A target band gap among crystals that contain indium

One candidate at a time, the band gap of 12 crystals that contain indium is calculated with PBEsol in VASP until one comes to 1.569 eV within 0.090 eV.

Earlier calculations give the following mean nearest-neighbour distance for each candidate.

```
candidate   structure  mean nearest-neighbour distance (Å)
Al3InAs3P        Amm2                                 2.43
GaIn2B3N6          Cm                                 1.72
Li2AlInSe4        I-4                                 2.46
InF3             P321                                 2.07
CsInCl2          Cmcm                                 3.10
In6AgHg         P-6m2                                 3.19
In2Cd3Ag3        Fmmm                                 3.00
Na3Sc2InS6       C2/m                                 2.65
MnIn2CdCl6         R3                                 2.61
InTlBi2          P3m1                                 2.93
LiIn2BiSe2      I-4m2                                 2.63
BaAlInO4          R3m                                 2.05
```

Among crystals that contain indium, a larger mean nearest-neighbour distance has mostly gone with a smaller band gap in earlier results. The choice follows this. First comes In6AgHg. Its band gap is 0.000 eV. The last result is too low, so a crystal with a smaller mean nearest-neighbour distance comes next: MnIn2CdCl6, at 2.61 Å. It gives 1.745 eV. Drawing a straight line through the last two points gives a mean nearest-neighbour distance of roughly 2.67 Å. Nearest among the rest is Na3Sc2InS6 (2.65 Å), yielding 1.615 eV. Close enough to 1.569 eV, so this crystal is the one looked for.